This search runs through 10 crystals that contain silicon, one calculation at a time, until one has a density of 6.43 g/cm³, within 0.10 g/cm³. All calculations use PBEsol in VASP 6.6.1. The mean atomic mass needs no new calculation, since it is known for every candidate. Here it is.

```
candidate         mean atomic mass (u)
Si7Ge3SnC5 (Pm)                  37.08
Si3SnC4 (Pmm2)                   31.38
Ti3Si3N8 (R3)                    24.28
Si2Sb2O (Cmc2_1)                 63.14
Ni2Ru2Si3Ge (Pm)                 59.55
AlSiCN (P3m1)                    20.27
Y6Tl2SiC (Fm-3m)                 98.23
NbNiSi2 (I-4m2)                  51.94
V2SiS2N2 (P-6m2)                 31.73
ZrSi3O8 (P3m1)                   25.29
```

For crystals that contain silicon, earlier results suggest a useful rule: where the mean atomic mass is higher, the density is mostly higher too. This helps decide which candidate to try.

We start with V2SiS2N2. Its density is 4.64 g/cm³. Too low, so we move to a higher mean atomic mass. The choice is Ni2Ru2Si3Ge, whose mean atomic mass is 59.55 u, and its result is 7.64 g/cm³. A linear estimate from the two latest results suggests a mean atomic mass of roughly 48.33 u. Among those not yet tried, NbNiSi2 is nearest, with 51.94 u. Its result is 6.49 g/cm³. The value now falls within the accepted range around the target, so this is the crystal the search was after.